The question addressed here is at which pressure the entropy at 298 K of CsCl (CsCl type) reaches 47.6 J/(K·mol of atoms), within 0.5 J/(K·mol of atoms), and it is answered by PBEsol calculations in VASP. Calculations are available only at 0, 1.5, 3, 4.5 and 6 GPa, so the answer can be given only in terms of these settings.

The first setting tried is 0 GPa, which gives 51.0 J/(K·mol of atoms). The opening run used a setting at the limit of the range, and its value turned out to be too high. This left only one side of the range open, so the search moved on to 3 GPa, where the value was 45.1 J/(K·mol of atoms). From a straight line through the last two results, the target should be reached at about 1.7 GPa, and the run at the nearest available setting, 1.5 GPa, yields 47.5 J/(K·mol of atoms). This lies within the tolerance of the target, and the search therefore ends here.

The complete sequence of runs set out above is given in the table below, from the first calculation to the last.

\begin{tabular}{lr}
\hline
pressure (GPa) & entropy at 298 K (J/(K·mol of atoms)) \\
\hline
0 & 51.0 \\
3 & 45.1 \\
1.5 & 47.5 \\
\hline
\end{tabular}